Which of the crystals of three elements has the maximum zone-centre phonon frequency without LO shift we want

To find, among 12 crystals of three elements, the one with a maximum zone-centre phonon frequency without LO shift of 655 cm⁻¹, within 30 cm⁻¹, I calculated the candidates one by one using PBEsol in VASP. The table below lists the volume per atom of each candidate, taken from earlier calculations.

```
candidate         volume per atom (Å³)
CsAg2I3 (Cmcm)                   38.59
RbAsF6 (R-3)                     15.41
ZrHfO4 (P4/mmm)                  10.69
Mg4TeSe3 (Pm-3m)                 21.70
Si2Ge3Sn3 (Pmm2)                 26.26
BeSiN2 (Pna2_1)                   8.35
CaCS3 (R-3c)                     22.20
LuZrHf2 (Pmm2)                   22.86
SnPbC2 (P3m1)                    17.05
ZnHg2S3 (I-4m2)                  23.25
CuSbSe2 (R-3m)                   20.56
In2PN (R3m)                      20.15
```

The choice was guided by earlier results for crystals of three elements, where those with a larger volume per atom mostly have a lower maximum zone-centre phonon frequency without LO shift.

The first candidate was ZrHfO4, with a maximum zone-centre phonon frequency without LO shift of 690 cm⁻¹.

Being too high, the result pointed to a crystal with a larger volume per atom. That was RbAsF6, at 15.41 Å³, with a result of 661 cm⁻¹.

That matches 655 cm⁻¹, so this crystal is the one the search was after.